Adjusting biaxial strain in the (001) plane to reach a set density in ScVO4 (I4_1/amd)

At which biaxial strain in the (001) plane would the density of ScVO4 (I4_1/amd) come to 3.82 g/cm³, within 0.01 g/cm³? This was determined by PET-OMAD-S+D3(BJ) calculations in UPET 0.3.1. Runs were possible only at the following settings: 0, +1, +2 and +3 %.

At 0 %, the first run gave 3.87 g/cm³. The run left the value too high. As stretching a crystal usually lowers its density, the setting was moved to +2 %, and the result was 3.77 g/cm³.

Following a straight line through the last two points, the target was expected at about +1.0 %. The next run, at +1 %, gave 3.82 g/cm³. The result lay close enough to the target of 3.82 g/cm³, so the search stopped here.

The complete set of runs, in the order they were submitted, is given in the table that follows.

```
strain (%),density (g/cm³)
0,3.87
2,3.77
1,3.82
```